**Screening crystals that contain oxygen by density**

Using r2SCAN+rVV10 in the unnamed plane-wave code, we calculate the density of 11 crystals that contain oxygen one after the other until one of them comes within 0.200 g/cm³ of 3.852 g/cm³. For every candidate we already know the mean atomic mass, as listed below.

<table>
<tr><th>candidate</th><th>mean atomic mass (u)</th></tr>
<tr><td>Au2SiO3 (P-3m1)</td><td>78</td></tr>
<tr><td>SnO2 (rutile)</td><td>50</td></tr>
<tr><td>MgHg2O3 (Cmmm)</td><td>79</td></tr>
<tr><td>SnO (NiAs type)</td><td>67</td></tr>
<tr><td>SnO (P4/nmm)</td><td>67</td></tr>
<tr><td>TiO2 (I4_1/amd)</td><td>27</td></tr>
<tr><td>HfO2 (fluorite)</td><td>70</td></tr>
<tr><td>SrO (rock salt)</td><td>52</td></tr>
<tr><td>Mg3PbO4 (Pm)</td><td>43</td></tr>
<tr><td>SnO2 (P6_3mc)</td><td>50</td></tr>
<tr><td>TeO3 (C2/m)</td><td>44</td></tr>
</table>

In crystals that contain oxygen, as earlier results show, the density is mostly higher when the mean atomic mass is higher. This served as our guide in the search.

First we calculate Mg3PbO4 and obtain 5.202 g/cm³. Too high, so we move to a lower mean atomic mass. The candidate TiO2 has 27 u and gives 3.905 g/cm³. This crystal is the one the search was after. Finding it took two runs in total.